The task is to find which of 13 crystals of space group Pm-3m that contain chlorine has a bulk modulus of 22.86 GPa, within 2.00 GPa. The bulk modulus is calculated for one candidate at a time, with PBEsol in VASP. For reference, the table lists the mean nearest-neighbour distance of each candidate, taken from earlier calculations.

| candidate | mean nearest-neighbour distance (Å) |
|---|---|
| NaAg3Cl4 | 2.73 |
| Li4ClF3 | 2.19 |
| K3AgCl4 | 3.01 |
| Sr3PCl3 | 2.98 |
| Rb4I3Cl | 3.58 |
| Ca3PCl3 | 2.81 |
| Li4Br3Cl | 2.67 |
| K4Br3Cl | 3.24 |
| Cs3NaCl4 | 3.36 |
| Cs3KCl4 | 3.39 |
| Na4Br3Cl | 2.92 |
| Mg3PCl3 | 2.59 |
| Rb4ICl3 | 3.40 |

Within crystals of space group Pm-3m that contain chlorine, those with a larger mean nearest-neighbour distance have in earlier results mostly shown a lower bulk modulus, so the mean nearest-neighbour distance serves as a guide when choosing among the candidates. For the first candidate, Rb4ICl3, the calculation gives 14.24 GPa. As this falls short, the next choice is K4Br3Cl, whose mean nearest-neighbour distance of 3.24 Å is smaller, and its result is 16.12 GPa. On a straight line through the last two points, the target corresponds to a mean nearest-neighbour distance of about 2.67 Å. We therefore take Li4Br3Cl, whose mean nearest-neighbour distance of 2.67 Å is the closest left, and obtain 30.16 GPa. Drawing a straight line through the last two results, we expect the target near a mean nearest-neighbour distance of 2.97 Å. The closest remaining candidate is Sr3PCl3 (2.98 Å), which yields 37.30 GPa. The result for Sr3PCl3 moved away from the target, against the rule of thumb, so the mean nearest-neighbour distance is not all that counts. The search continues nonetheless. Since the result is above the target, we turn to a crystal with a larger mean nearest-neighbour distance, namely K3AgCl4 (3.01 Å). It gives 24.14 GPa. We have therefore found the crystal in question and can stop here.